### On the pressure at which ZrPCl (P-4m2) attains a set volume per atom

Target: a volume per atom of 20.294 Å³ for ZrPCl (P-4m2), within 0.020 Å³, reached by adjusting the pressure. Each run is a PBEsol calculation in GPAW 26.7.0. Runs are restricted to the settings 0, 0.5, 1 and 2 GPa.

The search begins at 0 GPa, which gives 20.735 Å³. So far the result is too high. It is known that pressure lowers the volume per atom. The next setting was therefore 0.5 GPa, which gave 20.616 Å³. A straight line through the last two runs reaches the target at about 1.85 GPa. The nearest available setting, 2 GPa, gives 20.284 Å³. This is close enough to the target. The search was completed in three runs.

A summary of every run is given below, in the order of execution.

```json
[
  {"pressure (GPa)": 0, "volume per atom (Å³)": 20.735},
  {"pressure (GPa)": 0.5, "volume per atom (Å³)": 20.616},
  {"pressure (GPa)": 2, "volume per atom (Å³)": 20.284}
]
```